For Co3Te4 (Fd-3m), the aim is to find the biaxial strain in the (001) plane at which the density comes to 7.586 g/cm³ within 0.010 g/cm³. Calculations with PBE, carried out in VASP 6.6.1, settle the matter. Only the settings 0, +1, +2 and +3 % are open to calculation, which means that the value in question has to be located within this fixed set.

At 0 %, the starting point, the result is 7.756 g/cm³. It is known that stretching a crystal usually lowers its density. With the current value too high, this fixes the side on which the search must continue, and the run with +2 % returned 7.617 g/cm³.

The last step went the right way but not far enough, so the next run goes further, to +3 %. It gives 7.550 g/cm³. With +2 % and +3 % adjacent among the available settings and their results lying on opposite sides of 7.586 g/cm³, no setting remains that could satisfy the tolerance. The nearest result, 7.617 g/cm³, comes from +2 %. A linear estimate between the two suggests that the target would be met at about +2.5 %.